We look among 14 crystals that contain yttrium for one with a band gap of 1.200 eV, within 0.100 eV. The band gap is calculated with PBE in CP2K, one candidate after another.

The table below lists the formation energy of each candidate, as known from earlier calculations.

```
candidate     structure  formation energy (eV/atom)
YTaO4              C2/c                       -3.32
Na3SrYSe4         P-43m                       -1.25
Y2AlGaN4             Pm                       -1.09
YGaO3              C2/m                       -2.56
YGa9In2N12           P1                       -0.38
Lu2Y2S3O3            C2                       -2.71
Cs2LaYZn2Te6       C2/m                       -1.16
LuYIr6B4         P6/mmm                       -0.66
Y2Sc2AlN5        I4/mmm                       -1.59
YSc2GaN4           P2/m                       -1.35
YAlInP3            I4mm                       -0.56
YCuAs2           P4/nmm                       -0.83
YSc2In2N5          R-3m                       -1.00
Y6TaNbO14          C2/m                       -3.41
```

For crystals that contain yttrium, earlier results indicate that the band gap is mostly smaller where the formation energy is higher. The choice of candidates follows this trend. For Na3SrYSe4, the first candidate, the calculation yields 2.345 eV. We are above the target, so a crystal with a higher formation energy comes next. For YAlInP3, with -0.56 eV/atom, the value is 0.000 eV. The linear estimate from the last two results is a formation energy of about -0.91 eV/atom. Among the remaining crystals, YCuAs2, with -0.83 eV/atom, is nearest, and its value is 0.000 eV. The result lies below the target, and we therefore turn to a crystal with a lower formation energy: Cs2LaYZn2Te6, whose formation energy is -1.16 eV/atom. It gives 1.474 eV. A straight line through the last two results puts the target at a formation energy of about -1.10 eV/atom. Of the candidates left, Y2AlGaN4 comes nearest, at -1.09 eV/atom, and it gives 1.171 eV. This crystal therefore meets the target of 1.200 eV within the tolerance, and the search ends after five runs.